The aim is to determine the biaxial strain in the (0001) plane for which Y4Zr3HfO14 (R-3m) attains a minimum direct gap of 2.968 eV, within a tolerance of 0.003 eV. The calculations are carried out in SIESTA with vdW-DF-cx. Relaxation of the crystal structures had been carried out beforehand with r2SCAN. Calculations are available only at the following settings: -3, -1.5, 0, +1.5 and +3 %.

A first calculation at 0 % returns 2.920 eV. The value is too low, and one run alone does not indicate how the setting should change. A second calculation at +1.5 % yields 2.960 eV.

Since the value approached the target without reaching it, the next setting, +3 %, lies further in the same direction. The result is 2.967 eV. The result is within the tolerance, so no further run is needed. In total, three runs were made.